# The strain along [111] under uniaxial stress at which LiAl (Fd-3m) attains a prescribed density

For LiAl (Fd-3m), the strain along [111] under uniaxial stress is sought at which the density equals 1.730 g/cm³ within a tolerance of 0.004 g/cm³. The calculations use PET-OMat-S in UPET. At settings other than -3, -1.5, 0, +1.5 and +3 %, no runs could be done.

A first run is made at 0 %. It gives 1.770 g/cm³.

The current result is too high, and stretching a crystal usually lowers its density. This fixes the side on which the next setting is chosen. At +3 % the calculation gives 1.729 g/cm³. This lies within the tolerance, and the search ends after two runs.